The aim was to find the pressure for which the lattice parameter c of AlH3 (R-3c) equals 11.047 Å within 0.040 Å. All runs used PBEsol in ABINIT. Calculations are available only at the following settings: 0, 5, 10, 15 and 20 GPa.

The search started at 0 GPa with a result of 11.786 Å. It is known that pressure usually shortens the lattice parameters. As the value so far was too high, the search moved to 10 GPa, where the result was 11.361 Å. The value approached the target but did not reach it. A run further along, at 20 GPa, gives 11.043 Å. The tolerance is thus satisfied, and the search terminates after three runs.